## Selection from point defects in crystals that contain gold by maximum gap near the Fermi level

This search looked among 9 point defects in crystals that contain gold for one with a maximum gap near the Fermi level of 1.3 eV, within 0.1 eV, calculating one candidate after another with PBEsol in VASP 6.6.1.

Values of the distance to the site's neighbours from earlier calculations are given below for all candidates.

```
candidate	crystal structure	defect	mean distance to neighbours (Å)
YAuO2	P6_3/mmc	Al-doped, cell of 32 atoms	1.9864
LaAuO2	P6_3/mmc	25% Cd	2.3544
Rb3Au3Sb2	R-3m	Pt-doped, cell of 32 atoms	2.6102
Hf2CoAuSn2	R3m	Ni-doped, cell of 24 atoms	2.6369
LiLa4AuO8	Cmmm	Ba-doped, cell of 28 atoms	2.5637
K3Au3Sb2	R-3m	Sr-doped, cell of 32 atoms	3.6006
Au3AsS3	R3c	Pb-doped, cell of 28 atoms	2.7279
Cs2AgAuCl6	I4/mmm	Br-doped, cell of 30 atoms	2.4651
ScAuO2	R-3m	Sn-doped, cell of 28 atoms	2.2029
```

Earlier results for point defects in crystals that contain gold showed that those with a larger distance to the site's neighbours mostly had a smaller maximum gap near the Fermi level. This guided the choice of candidates.

1. For Sr-doped K3Au3Sb2, the first candidate, the maximum gap near the Fermi level came out as 0.8 eV.
2. This was too low, so a crystal with a smaller distance to the site's neighbours came next: Pb-doped Au3AsS3, whose distance to the site's neighbours was 2.7279 Å. It gave 1.0 eV.
3. Since the value fell short of the target, Br-doped Cs2AgAuCl6, with its smaller distance to the site's neighbours of 2.4651 Å, was taken next, giving 1.3 eV.

This was the crystal that was sought, and the search stopped after three runs.